Goal of this workflow: a volume per atom of 12.89 Å³ (within 0.03 Å³) for Hf3Ti3N4O6 (Cm), reached by adjusting the biaxial strain in the (001) plane. Each run is a SevenNet-l3i5+D3(BJ) calculation in SevenNet. You can choose from -1.2, 0, +1.2 and +2.4 %. Other settings cannot be run.

We start at 0 % and get 12.71 Å³. Running +2.4 % next gives 13.09 Å³. This setting was chosen because the value was too low and stretching a crystal usually gives it more volume. The last two results, joined by a straight line, point to about +1.1 %. Running at the nearest available setting, +1.2 %, gives 12.89 Å³. The result falls within the tolerance, which completes the search.